Goal: a density of 5.7 g/cm³, within 0.2 g/cm³, among 10 crystals that contain aluminium. Method PBE, program VASP, one crystal per run.

Listed below: candidates and mean atomic mass (known beforehand).

| candidate | structure | mean atomic mass (u) |
|---|---|---|
| Al3Bi2O | P4mm | 86 |
| AlH3 | R-3c | 8 |
| AlNi5 | P4/mmm | 53 |
| Na4AlO | Immm | 22 |
| Ga3AlAs4 | I-42m | 67 |
| Al2Fe | cubic Laves | 37 |
| Al2BSe | P-3m1 | 36 |
| AlIn2As3 | Imm2 | 80 |
| Al2InN3 | Imm2 | 35 |
| Al2Ga | antifluorite | 41 |

Among crystals that contain aluminium, those with a higher mean atomic mass have mostly had a higher density in earlier results, so the search uses mean atomic mass as a guide. Start with Al2InN3: 4.8 g/cm³. Below target, so higher mean atomic mass next: Al2Ga, mean atomic mass 41 u, gives 3.5 g/cm³. Away from the target with Al2Ga, contrary to what mean atomic mass suggested. Continuing the search. To bring the result up, Ga3AlAs4 is calculated next, with a higher mean atomic mass of 67 u. It gives 4.7 g/cm³. This is too low, so the next candidate has a higher mean atomic mass: AlIn2As3, with 80 u. It gives 4.9 g/cm³. To bring the result up, Al3Bi2O is calculated next, with a higher mean atomic mass of 86 u. It gives 5.7 g/cm³. Accepted as the crystal looked for. Total: five runs.